Among 10 crystals that contain selenium, we look for a mean nearest-neighbour distance of 2.776 Å, allowing a tolerance of 0.010 Å. The mean nearest-neighbour distance is computed with PBE+D3(BJ) in VASP 6.6.1, one candidate at a time. As a guide, the known values of the mean atomic mass are listed below for each candidate.

```
candidate,structure,mean atomic mass (u)
Ti2TeSeS2,P3m1,61.1
ScSbTe2Se,P2_1/m,100.2
VPtSe4,P2/m,93.7
In3TeSeS,Cm,97.2
GaAsTeSe2,R3m,86.0
Sn2TeSe2S,P-3m1,92.5
Sc2Sb2Te3Se3,R3m,95.3
Mo4Te7Se,Pm,113.0
ZrHfSe2S2,Pm,82.0
Zr2Hf3Se10,P-3m1,100.5
```

Earlier results for crystals that contain selenium show that those with a higher mean atomic mass mostly have a larger mean nearest-neighbour distance. This tendency guides the choice among the candidates.

Starting with GaAsTeSe2, we obtain a mean nearest-neighbour distance of 2.673 Å. With the result below the target, we continue with ScSbTe2Se, whose mean atomic mass is higher at 100.2 u. It gives 2.776 Å. This crystal is therefore the one that was sought, and the search ends after two runs.